**A search among crystals that contain sulfur for a given maximum zone-centre phonon frequency without LO shift**

We ask which of 8 crystals that contain sulfur has a maximum zone-centre phonon frequency without LO shift of 361 cm⁻¹, within 3 cm⁻¹, and calculate the maximum zone-centre phonon frequency without LO shift one candidate at a time with MACE-MPA-0+D3(BJ) in MACE. The following table lists the mean atomic mass, known beforehand for every candidate.

| candidate | structure | mean atomic mass (u) |
|---|---|---|
| Ba2Ca2BiPS | I4mm | 89.5 |
| Al3GaS6 | R3 | 34.3 |
| MgZnCdS3 | P3m1 | 49.7 |
| ZrHf2Se5S | P3m1 | 97.2 |
| HfSnSe2S2 | Pm | 86.5 |
| Ti2Sn3S10 | C2/m | 51.5 |
| TiSnS4 | P-3m1 | 49.1 |
| Al6Se5S | Cm | 49.1 |

Earlier work on crystals that contain sulfur shows the maximum zone-centre phonon frequency without LO shift mostly falling as the mean atomic mass rises, so candidates with a higher mean atomic mass are expected to have a lower maximum zone-centre phonon frequency without LO shift.

The search starts with Ti2Sn3S10 and yields 347 cm⁻¹. The result falls short of the target. We therefore pick TiSnS4, whose mean atomic mass is lower at 49.1 u, and obtain 361 cm⁻¹. The search therefore ends with this crystal after two runs.